Here the search runs over crystals, not settings: 11 crystals that contain copper, each calculated in turn with LDA in CP2K, until one has a bulk modulus of 140.46 GPa within 4.00 GPa. We start from the volume per atom values of the candidates, which come from earlier calculations:

| candidate | structure | volume per atom (Å³) |
|---|---|---|
| In2CuBiSe2 | I-4m2 | 27.57 |
| GaCuS2 | P6_3/mmc | 18.58 |
| CuAgHgSiTe4 | I-4 | 28.53 |
| Al3Cu | P4/mmm | 14.24 |
| CuTe | Pmmn | 22.05 |
| CuTe | NiAs type | 19.71 |
| CuPbO2 | P4mm | 14.28 |
| AlNiCu | P3m1 | 11.61 |
| GaCuI4 | C2/m | 29.82 |
| CuAgHgSnSe4 | I-4 | 25.04 |
| Cu2O | Pn-3m | 12.38 |

Earlier results for crystals that contain copper show that those with a larger volume per atom mostly have a lower bulk modulus. We use this to guide the choice. Candidate one is GaCuI4, and its bulk modulus is 22.98 GPa. The result is below the target, so we move to a smaller volume per atom. The crystal Cu2O, at 12.38 Å³, gives 140.52 GPa. That matches 140.46 GPa closely enough, and we have found our crystal.